This section determines the biaxial strain in the (001) plane for which SiTe2 (Ibam) has a strain normal to the plane of 0.08 %, with a tolerance of 0.01 %. The calculations were done with GPAW 26.7.0 at the r2SCAN+D3(BJ) level. Only the settings -1.5, -0.75, +0.75 and +1.5 % can be run.

A first calculation at −0.75 % yields 0.03 %.
A crystal that is stretched in a plane usually gets thinner across it, and the value so far is too low. The next run accordingly uses −1.5 % and yields 0.08 %.
This meets the target of 0.08 % within the tolerance, and the search stops here.